Finding the biaxial strain in the (10-10) plane that gives KIn9Co2 (P6/mmm) a chosen volume per atom

Calculations with r2SCAN in VASP seek the biaxial strain in the (10-10) plane at which the volume per atom of KIn9Co2 (P6/mmm) equals 22.773 Å³, within 0.090 Å³. Calculations are available only at -3, -1.5, 0, +1.5 and +3 %.

The first run, at 0 %, gives 23.453 Å³.

The result so far was too high. Since stretching a crystal usually gives it more volume, the next run used -1.5 %. It gave 22.983 Å³.

The direction was right, but the step was too short. A run at -3 % follows. The result is 22.520 Å³.

The search found no setting within the tolerance. The target of 22.773 Å³ falls between the results for -3 % and -1.5 %. No setting lies between these two. The best result is that for -1.5 %, 22.983 Å³. A linear estimate puts the target at about -2.2 %.